For ZrTiPb2O6 (P4/mmm), we look for the pressure that brings the lattice parameter c to 7.938 Å, within 0.008 Å. Each run uses r2SCAN in VASP. The settings we can actually compute are 0, 3, 6, 9 and 12 GPa, and that is the full list.

The first run, at 0 GPa, gives 8.062 Å. Right now we are too high. Here the physics helps: pressure usually shortens the lattice parameters. That points us to 6 GPa, which gives 7.979 Å. The linear estimate from the last two runs puts the target at about 9.0 GPa. So we go to 9 GPa, the nearest setting we have, which gives 7.942 Å. We are within the tolerance now, so we can stop. In total it takes three runs.

This table collects the runs described above, in the order we did them.

| pressure (GPa) | c (Å) |
|---|---|
| 0 | 8.062 |
| 6 | 7.979 |
| 9 | 7.942 |